# Selecting a crystal by its density from among crystals of three elements

We search 11 crystals of three elements for one whose density equals 3.726 g/cm³ within 0.100 g/cm³. Each candidate requires a calculation with PBE, carried out in the unnamed code. The candidates and their known mean atomic mass are as follows.

| candidate | mean atomic mass (u) |
|---|---|
| SnPb5Se6 (P4/mmm) | 136 |
| Al2GaP2 (P4mm) | 37 |
| ZnBe2Se3 (P4/mmm) | 53 |
| Sr3Zn2H (P6/mmm) | 66 |
| AlSi2B4 (P6/mmm) | 18 |
| InSi2B3 (P-3m1) | 34 |
| ZnGe2N2 (P-6m2) | 48 |
| PtBF6 (R-3) | 40 |
| TiAl3Ni2 (P4/mmm) | 41 |
| RbTaAs2 (P6/mmm) | 104 |
| SiSeF2 (P4/mmm) | 36 |

In earlier results for crystals of three elements, the mean atomic mass and the density mostly rise together: a higher mean atomic mass goes with a higher density. This is used to select the next candidate.

We begin with ZnGe2N2, which gives 5.661 g/cm³. This is too high, so a crystal with a lower mean atomic mass is chosen next: AlSi2B4, with a mean atomic mass of 18 u. It gives 1.865 g/cm³. According to a straight line through the last two points, the target lies at a mean atomic mass of about 33 u. The remaining candidate closest to this is InSi2B3 (34 u), giving 3.680 g/cm³. Since this is within the tolerance, this crystal is the one that was looked for.